This section locates, by PET-MAD-S 1.6 calculations in UPET, the biaxial strain in the (0001) plane for which the strain normal to the plane of Al5GaIn2N8 (P3m1) equals -0.879 % within 0.090 %. Calculations are available only at -1.6, -0.8, +0.8 and +1.6 %.

The first run, at -0.8 %, gives 0.442 %. It is known that a crystal that is stretched in a plane usually gets thinner across it. As the result was too high, the search moved to +1.6 % and obtained -0.929 %. With this, the search for -0.879 % is complete after two runs. Between the runs, interpolation gives about +1.512 % for a value of exactly -0.879 %.